Biaxial strain in the (010) plane as a handle on the band gap of Si2N2O (Cmc2_1)

Which biaxial strain in the (010) plane gives Si2N2O (Cmc2_1) a band gap of 5.085 eV, within 0.030 eV? Calculations with SCAN in GPAW will tell us. For the structures, we used ones already relaxed with PBEsol, a separate method from the one used here. The runs available to us cover 0, +1.2, +2.4 and +3.6 %, and nothing in between.

At 0 %, the first calculation comes out at 5.541 eV.

Look at where we started: an end of the range, and the value was already too high. Only one direction is left, so we go to +2.4 %, which gives 5.093 eV.

So we are within the tolerance of the target and can stop here.